Consider Ru6SiGe2 (P-6). Calculations with PW91 in Quantum ESPRESSO 7.5 are used to find the biaxial strain in the (0001) plane at which its in-plane stress equals 1.9 GPa, to within 0.4 GPa. Runs are available only at -1, -0.5, +0.5 and +1 %, and no intermediate settings may be used.

Our first run is made at −1 %, and it gives −4.0 GPa. At this stage the value is too low. It is known that more stretching needs more tensile stress, and so the setting +0.5 % should bring the value closer to the target. The run gives 1.8 GPa. That is close enough to 1.9 GPa to meet the tolerance, and the search is therefore finished.